Matching a given Young's modulus among crystals that contain arsenic

Calculations with RPBE in GPAW 26.7.0 are used to identify, among 9 crystals that contain arsenic, a crystal with a Young's modulus of 83.6 GPa, within 1.0 GPa. Candidates are taken one at a time.

The candidates and their mean nearest-neighbour distances, taken from earlier calculations, are as follows.

| candidate | structure | mean nearest-neighbour distance (Å) |
|---|---|---|
| Al2AsP | R3m | 2.43 |
| Al2InAs3 | P3m1 | 2.53 |
| Al2SbAs | P-4m2 | 2.58 |
| Si3As4 | P-43m | 2.44 |
| Ge3As4 | P-43m | 2.53 |
| GaAlAs2 | P-4m2 | 2.51 |
| Al3As2P | P3m1 | 2.45 |
| InAs | rock salt | 2.90 |
| Al2GaAs3 | P3m1 | 2.50 |

Among crystals that contain arsenic, earlier calculations indicate that those with a larger mean nearest-neighbour distance generally have a lower Young's modulus, and the selection was made on this basis. For the first candidate, Al2AsP, the Young's modulus comes out as 107.0 GPa. This result is too high, so a crystal with a larger mean nearest-neighbour distance is taken next: Al2SbAs, with 2.58 Å. It gives 82.8 GPa. As the result lies within the tolerance, the search ended with this crystal.